The task: find the biaxial strain in the (001) plane at which GaSb (zinc blende) has a mean nearest-neighbour distance of 2.6230 Å, give or take 0.0020 Å. Each trial is a PBEsol calculation run in Quantum ESPRESSO 7.5. The available settings are limited to -2.4, -1.2, 0, +1.2 and +2.4 %.

We start at +2.4 %. The result is 2.6694 Å. The value so far is too high. Since stretching a crystal usually moves its atoms apart, the next setting should be 0 %. It gives 2.6463 Å. From the last two results, a straight line suggests about −2.4 %. So we try −2.4 %, the nearest available setting. The result is 2.6229 Å. The result falls within the tolerance, so the search is finished after three runs.